Goal for ZnSnO3 (R-3): find the thickness of a film with (0001) faces at which its band gap reaches 2.10 eV, within 0.04 eV. We calculate this with PBEsol in VASP 6.6.1. The available settings are limited to 4.7, 9.4, 14 and 18.7 Å, and the answer must be sought among these.

Starting point 14 Å, result 1.86 eV. That is too low, and one run doesn't show which way to go, so we tried 9.4 Å next. It gives 2.11 eV. This falls within the tolerance of the target, and the search ends after two runs.